At which biaxial strain in the (100) plane does the volume per atom of SiO2 (rutile) come to 7.62 Å³, within 0.01 Å³? Calculations with PET-OMAD-S+D3(BJ) in UPET are used to answer this. No runs can be made at settings other than -1.6, -0.8, 0, +0.8 and +1.6 %.

Starting at 0 %, the result is 7.76 Å³. So far the result is too high. It is known that stretching a crystal usually gives it more volume. This points to −0.8 % as the next setting, and it gives 7.69 Å³. A linear estimate based on the last two runs gives roughly −1.60 %. The next run uses −1.6 %, nearest to that, and yields 7.62 Å³. This is within the tolerance, and the search ends here.